Finding the wanted refractive index among crystals that contain oxygen

Using PBEsol in VASP 6.6.1, we calculate the refractive index of 10 crystals that contain oxygen one at a time until one lies within 0.03 of 2.32. Earlier calculations give the band gap for every candidate. These values are collected in the following table.

| candidate | structure | band gap (eV) |
|---|---|---|
| Ca2H3NO6 | P-62m | 2.726 |
| KNbO3 | P4mm | 1.544 |
| HfO2 | P2_1/c | 3.958 |
| NbGaO4 | I-4m2 | 1.805 |
| NaNO3 | R-3c | 3.002 |
| Zr2HfTiO8 | C2/m | 2.479 |
| CdTiO3 | R32 | 1.872 |
| SiO2 | Pbcn | 5.592 |
| SrMgTi2O6 | Fm-3m | 1.909 |
| LuTaO4 | Cmmm | 2.632 |

The search is guided by earlier results for crystals that contain oxygen: where the band gap is larger, the refractive index is mostly lower.

Starting with Ca2H3NO6, we get 1.75.

This is too low, so the next candidate has a smaller band gap: KNbO3, with 1.544 eV. It gives 2.41.

Drawing a straight line through the last two results gives a band gap of about 1.705 eV for the target. Next, then, is NbGaO4 (1.805 eV), with 2.33.

This crystal meets the target of 2.32, and the search stops here.